To find the strain along [0001] under uniaxial stress that brings the band gap of WMoSe3S (P3m1) to 1.281 eV (within 0.010 eV), I ran a series of GLLB-SC calculations in GPAW 26.7.0. Before these calculations, the geometries had already been relaxed with rev-vdW-DF2. My runs are limited to -3, -1.5, 0, +1.5 and +3 %, with nothing in between.

At 0 % the first calculation gives 1.156 eV. This is below the target, but one run isn't enough to know where to go, so the second run was at +3 %, giving 1.276 eV. This is close enough to 1.281 eV, so no further runs were needed.